Which of the 12 crystals that contain ruthenium has a density of states near the Fermi level within 0.050 states/eV per atom of 0.853 states/eV per atom? I calculated the candidates in turn with PBEsol, using FLEUR MaX-R8.1. Before these calculations, the structures were relaxed with a different method, r2SCAN.

Each candidate's mean atomic mass, which was available beforehand, is given below.

| candidate | mean atomic mass (u) |
|---|---|
| CoPdPtRu (Pmmm) | 115 |
| NbRu3 (P6_3/mmc) | 99 |
| RuW (P4/nmm) | 142 |
| Ti3Ru (Cmcm) | 61 |
| TaAlRu2 (P4/mmm) | 103 |
| AlCu2Ru (Heusler) | 64 |
| NiRuSi2 (P4mm) | 54 |
| Al3Ru2 (I4/mmm) | 57 |
| GaRu3 (Cu3Au type) | 93 |
| NbRu (P4/mmm) | 97 |
| AlGaRu2 (P4/mmm) | 75 |
| AlRu7 (Fm-3m) | 92 |

Among crystals that contain ruthenium, a higher mean atomic mass has generally gone together with a higher density of states near the Fermi level in earlier results. The selection here is guided accordingly.

The first candidate is GaRu3, with a calculated density of states near the Fermi level of 1.503 states/eV per atom. Since the result is above the target, I chose a crystal with a lower mean atomic mass, namely NiRuSi2 (54 u), which gave 0.452 states/eV per atom. A linear estimate from the last two points places the target near a mean atomic mass of 69 u. The closest remaining candidate is AlCu2Ru, at 64 u, which yielded 0.630 states/eV per atom. A linear estimate from the last two results points to a mean atomic mass near 77 u. The closest remaining candidate is AlGaRu2, at 75 u, which gives 0.823 states/eV per atom. This crystal is accordingly the one that was being looked for, and no further candidates need to be examined.